### Screening crystals that contain gold for a wanted minimum direct gap

Using HSE06@PBE in GPAW, we calculate the minimum direct gap of 10 crystals that contain gold one by one until one comes within 0.1 eV of 2.4 eV. These calculations start from structures that had already been relaxed with LDA.

We already have the mean atomic mass for each candidate, so we list it here:

| candidate | structure | mean atomic mass (u) |
|---|---|---|
| KAuCl4 | I4/mcm | 62.98 |
| BaAu2Se4 | I4_1/a | 121.02 |
| K5AuBiP | P6_3mc | 79.05 |
| K5AuSbP | P6_3mc | 68.15 |
| NaAu3S2 | Fd-3m | 113.00 |
| Li5AuCl6 | C2/m | 37.03 |
| SrAu2O4 | I4_1/a | 77.94 |
| Au4S3O3 | C2 | 93.21 |
| SrAu2Se4 | I4_1/a | 113.92 |
| SrAu2S4 | I4_1/a | 87.11 |

For crystals that contain gold, earlier results suggest that the mean atomic mass and the minimum direct gap tend to move in opposite directions: a higher mean atomic mass mostly means a smaller minimum direct gap. That guides which candidate to try.

First up is K5AuSbP, with a minimum direct gap of 1.4 eV.

The result is below the target, so we move to a lower mean atomic mass and try Li5AuCl6, at 37.03 u. It gives 4.4 eV.

A straight line through the last two results puts the target at a mean atomic mass of about 57.78 u. Of the candidates left, KAuCl4 comes nearest (62.98 u), and it gives 2.9 eV.

The search ends here. From the numbers so far and the rule guiding the search, the crystal we want needs a mean atomic mass somewhere between 62.98 u and 68.15 u. None of the candidates still untested falls in that range, so we are stopping. The best we saw was KAuCl4, with 2.9 eV.